## Screening of crystals of four elements for a set bulk modulus

This search looks among 15 crystals of four elements for a bulk modulus of 255.66 GPa, within 8.00 GPa, calculating one candidate at a time with LDA in the unnamed code. Each candidate's mean nearest-neighbour distance, known from earlier calculations, is given in the following table.

| candidate | mean nearest-neighbour distance (Å) |
|---|---|
| SiGe2SnO8 (Cmm2) | 1.83 |
| HfSiGe2O8 (C2/m) | 1.83 |
| BaLaZr2O6 (Fm-3m) | 2.23 |
| SrSn2PbO6 (P4/mmm) | 2.18 |
| ZnCd2Te2Se (Imm2) | 2.61 |
| Sc2CdSnO6 (P-6m2) | 2.03 |
| ScAlGa2O6 (Cm) | 1.85 |
| La2MnRuO6 (Fm-3m) | 2.04 |
| GeSn3Se2S6 (C2/m) | 2.50 |
| CoNiPd2Ge4 (Pm) | 2.37 |
| Zn2Cd2TeSe3 (R3m) | 2.51 |
| Mg4ZnCdSe6 (P3m1) | 2.51 |
| Ca2HfSnO6 (C2/m) | 2.09 |
| BaBiClO2 (Cmcm) | 2.47 |
| HfTiTaN3 (P-3m1) | 2.15 |

In earlier results for crystals of four elements, crystals with a larger mean nearest-neighbour distance mostly show a lower bulk modulus, and the candidates are chosen accordingly.

First, La2MnRuO6 is calculated, giving 214.79 GPa. ScAlGa2O6 follows, as its mean nearest-neighbour distance of 1.85 Å is smaller and the last result was too low. The result is 173.58 GPa. With ScAlGa2O6, the result moved away from the target, against expectation from mean nearest-neighbour distance. Other factors play a part, and the search goes on. SiGe2SnO8 follows, as its mean nearest-neighbour distance of 1.83 Å is smaller and the last result was too low. The result is 253.11 GPa. With the target of 255.66 GPa met within the tolerance, this crystal is the one that was looked for.